The aim is to find the pressure at which the density of ZnHgTeS (R3m) reaches 7.02 g/cm³, within 0.03 g/cm³. This is determined by calculations with Stillinger-Weber in LAMMPS 22 Jul 2025. No settings other than 0, 2, 4, 6 and 8 GPa are accessible in the calculations.

The first run, at 0 GPa, gave 6.64 g/cm³. Because pressure raises the density, a result that is too low indicates on which side the next setting lies. 2 GPa was therefore run, giving 6.83 g/cm³. Joining the last two results by a straight line puts the target at roughly 4.0 GPa. At 4 GPa, the nearest available setting, the result was 7.01 g/cm³. This is within the tolerance of the target, and the search was ended after three runs.